# Search over the strain along [111] under uniaxial stress for a target volume per atom of CdS (zinc blende)

The question addressed here was at which strain along [111] under uniaxial stress the volume per atom of CdS (zinc blende) would equal 24.92 Å³ to within 0.01 Å³. It was answered with PBEsol calculations in the unnamed plane-wave code. The grid of settings comprised 0, +0.8, +1.6 and +2.4 % only.

Starting at 0 %, we obtained 24.70 Å³. The value obtained so far was too low. Since stretching a crystal usually gives it more volume, the next run used +1.6 %, which gave 24.84 Å³. From the last two points, a linear estimate put the target at roughly +2.51 %. The closest setting, +2.4 %, was used next and gave 24.92 Å³. With this result inside the tolerance, the search ended.